At what pressure does the volume per atom of Al2B2SbN3 (Amm2) reach 13.837 Å³, within 0.200 Å³? Calculations with PBE in VASP answer this. Runs are possible only at 0, 4, 8 and 16 GPa.

We start at 0 GPa and get 14.535 Å³. The result is too high, and pressure lowers the volume per atom. So 4 GPa is the next setting. It yields 13.798 Å³. Close enough to the target of 13.837 Å³. The search ends after two runs.